The task is to pick from 13 crystals of four elements one whose formation energy is -2.60 eV/atom, to within 0.08 eV/atom. I run revPBE calculations in SIESTA 5.4.2 for one candidate after another.

I start from the mean nearest-neighbour distances found in earlier calculations, listed here for each candidate.

```
candidate   structure  mean nearest-neighbour distance (Å)
Ba2ZrRuO6       Fm-3m                                2.226
Ba2TiSnO6      P4/mmm                                2.206
ZrTi2PdSi4         Pm                                2.502
Li2TaNbO6          R3                                1.952
RbZr2InO6       I-42m                                2.213
Zr2SnPbO6      P4/mmm                                2.271
AlIn4As2N3        R3m                                2.267
BeCd2HgS4          Pm                                2.364
PdIr3Si3Ge         Pm                                2.437
Cd4TeSeS2          Cm                                2.633
KAlTeS           Pmm2                                2.623
Sc4AlGaN6          Cm                                2.012
BaCuOF         P4/nmm                                2.436
```

In earlier results for crystals of four elements, the formation energy is mostly higher when the mean nearest-neighbour distance is larger. This tells me which candidate to try.

My first choice is BeCd2HgS4, which gives -0.58 eV/atom. The value is too high, so the next candidate is Li2TaNbO6, with a smaller mean nearest-neighbour distance of 1.952 Å. It yields -2.58 eV/atom. This is the crystal I was looking for, found after two runs.